Finding the share of Ga replaced by Al that gives GaP (wurtzite) a chosen band gap

Calculations with PBEsol in GPAW 26.7.0 seek the share of Ga replaced by Al at which the band gap of GaP (wurtzite) equals 1.824 eV, within 0.030 eV. The possible settings are 0, 33.3, 66.7, 83.3 and 100 %. Values between them were not calculated.

At 0 %, the first result is 1.271 eV. A result that is too low at an extreme setting leaves settings on one side only. The search therefore continued with 33.3 %. This run gave 1.514 eV. A linear estimate from the last two runs puts the target near 76 %. The closest setting is 83.3 %, which gives 1.608 eV. The direction was right, but the step was too short. A run at 100 % follows. The result is 1.823 eV. This is within the tolerance, and the search ended.